At which biaxial strain in the (001) plane does the effective hole mass of Sb4Se3S3 (P2_1/m) reach 0.860 mₑ, within 0.009 mₑ? To answer this, we ran r2SCAN+D3(BJ) calculations in VASP 6.6.1. We only have calculations at -1, -0.5, 0, +0.5 and +1 %, so those are the settings to choose from.

We start at 0 %, which gives 0.833 mₑ. Too low so far. To see which way the value moves, we add a run at +1 %, which gives 0.904 mₑ. Going by a straight line through the last two runs, the target should be at about +0.38 %. Running at the nearest setting, +0.5 %, gives 0.858 mₑ. This lands within the tolerance around the target of 0.860 mₑ, so no further runs are needed.